### Searching crystals that contain copper for a wanted density

The question is which of 12 crystals that contain copper has a density of 4.14 g/cm³, to within 0.20 g/cm³. To answer it, we calculate the density candidate by candidate, using PET-OMat-S in UPET. Before we start, the table shows the known mean atomic mass of every candidate.

\begin{tabular}{lrr}
\hline
candidate & structure & mean atomic mass (u) \\
\hline
Al8Ni6CuPt & Pmmm & 51.7 \\
Cu5AgPtIr & Pmm2 & 101.6 \\
CoCuSbAs & P3m1 & 79.8 \\
CoCu3 & R-3m & 62.4 \\
CuAgPd2 & C2/m & 96.1 \\
CdCu2SiS4 & I-42m & 49.5 \\
Ti2CoCuSn2 & P3m1 & 75.9 \\
Al3Ni3CuPt & P4mm & 64.5 \\
CoCu3 & P4/mmm & 62.4 \\
Cu2Au2SnSb & I4mm & 126.9 \\
GaNi2Cu2Ag3 & Pmmm & 79.7 \\
ZnCu & P4/mmm & 64.5 \\
\hline
\end{tabular}

We can use a trend seen in earlier results for crystals that contain copper. Those with a higher mean atomic mass mostly have a higher density, which tells us where to look. The first candidate is Al8Ni6CuPt, which gives 6.85 g/cm³. The value is above the target. We move to a lower mean atomic mass and pick CdCu2SiS4, with 49.5 u, which gives 4.22 g/cm³. So this is the crystal we were looking for, and the search stops here after two runs.